This memo reports a search for the biaxial strain in the (001) plane at which Si7Sn5 (Cm) has a volume per atom of 26.1 Å³, to within 0.1 Å³. All runs use r2SCAN in the unnamed code. Only the following settings can be checked: -1, 0, +1 and +2 %.

Starting at 0 % yields 25.8 Å³. Current result: too low. It is known that stretching a crystal usually gives it more volume. That points to +1 %, which gives 26.1 Å³. That is within tolerance of the target, so the search stops here.